This section determines the thickness of a film with (110) faces that gives AgGaS2 (I-42d) an electron affinity of 4.14 eV, within 0.01 eV, from PBE+D3(BJ) calculations in CP2K. We relax all crystal structures with PBEsol before these calculations. The available settings are limited to 4, 6, 8 and 10 Å.

The first run, at 10 Å, gives 4.23 eV.

The result at the extreme setting exceeds the target, which leaves settings on a single side. Of these, 8 Å is the next to run, and it returns 4.17 eV.

Since the previous step falls short, we proceed in the same direction to 6 Å, which yields 4.14 eV.

The search ends at 6 Å, which gives 4.14 eV and thus meets the target.